Target: maximum atomic spin moment of 1.7 μB ± 0.1 μB among 9 crystals of space group P4/mmm that contain carbon. Candidates are calculated one by one with PBEsol in GPAW 26.7.0.

Known volumes per atom of the candidates, from earlier calculations:

```
candidate  volume per atom (Å³)
Ga2Fe6C                   10.98
LiTiCo6C2                 10.18
SrFeCO2                   11.50
TiCo6AgC2                 10.46
Mn6ZnSnC2                 11.13
Mn2ReSnC                  12.41
ZrCrCN                    10.81
TiRuCN                     9.66
Mn6SiSnC2                 10.84
```

Among crystals of space group P4/mmm that contain carbon, a larger volume per atom has mostly gone with a larger maximum atomic spin moment in earlier results. The search uses this to pick candidates.

Starting with TiRuCN: 0.2 μB. Below target. Next is Mn6ZnSnC2, with a larger volume per atom of 11.13 Å³: 1.7 μB. That is within the tolerance around the target of 1.7 μB, so this crystal is the answer. The search took two runs.